# Target formation energy among crystals of space group R3

Here I try to find, out of 16 crystals of space group R3, one whose formation energy is -2.47 eV/atom within 0.10 eV/atom. Each candidate is calculated separately with r2SCAN in VASP 6.6.1.

From earlier calculations, I already have the volume per atom for every candidate:

```
candidate	volume per atom (Å³)
Al2SnPbO6	10.91
Zn2SiSnO6	9.81
Ge4P5N3	14.04
Ga2AsN3	12.56
ScGa3O6	10.22
ScAlIn2O6	11.36
ScAl3O6	9.21
Al3Pd4Ge	14.58
BaSrScNbO6	13.63
ZnCuSn2O6	11.24
Ge7Te6Se	27.42
ScAlSnPbO6	12.05
Cr3MoSi4	12.53
TaNb5N6	13.11
Ru4SiGe3	14.01
ZrHf3Mo2N6	11.36
```

My choice was guided by earlier results for crystals of space group R3. In these, a larger volume per atom mostly comes with a higher formation energy.

1. Starting with ScAlIn2O6, I obtain a formation energy of -2.68 eV/atom.
2. That is too low, so I take a crystal with a larger volume per atom next: ScAlSnPbO6, with 12.05 Å³. It gives -2.52 eV/atom.

So this crystal is the one I was looking for, found after two runs.